## Biaxial strain in the (001) plane needed for a chosen band gap in SiGe3Sn2N8 (Cm)

Question: at which biaxial strain in the (001) plane does the band gap of SiGe3Sn2N8 (Cm) come to 2.230 eV, within 0.009 eV? I answer it with HSE06@PBE calculations in GPAW. Before computing the values, I relaxed the structures with PBEsol. I have no settings other than 0, +0.5, +1 and +1.5 % to work with.

Starting point 0 %. Result: 2.333 eV. Since the first run sat at an extreme setting and gave too high a value, only one direction is left to search. The next run used +0.5 %. It gave 2.283 eV. The last two points, joined by a straight line, put the target near +1.03 %. Closest available: +1 %. It gives 2.224 eV. That is within the tolerance, so I stop here.

Below are all runs, in the order in which I ran them.

| strain (%) | band gap (eV) |
|---|---|
| 0 | 2.333 |
| 0.5 | 2.283 |
| 1 | 2.224 |